# Finding the strain along [1-100] under uniaxial stress that gives WS2 (P6_3/mmc) its desired mean nearest-neighbour distance

The aim here is to find the strain along [1-100] under uniaxial stress at which WS2 (P6_3/mmc) attains a mean nearest-neighbour distance of 2.4174 Å, to within 0.0001 Å. The answer comes from calculations with GFN1-xTB, run in tblite 0.8.0. Within this study, a crystal can be computed at -1.5, -0.75, 0, +0.75 and +1.5 % only.

An initial run is made at 0 %, and it gives 2.4170 Å. It is well established that stretching a crystal usually moves its atoms apart. As the current result was too low, the setting +0.75 % was the sensible next choice, and it returned 2.4174 Å. With this result inside the tolerance, the search is complete after two runs.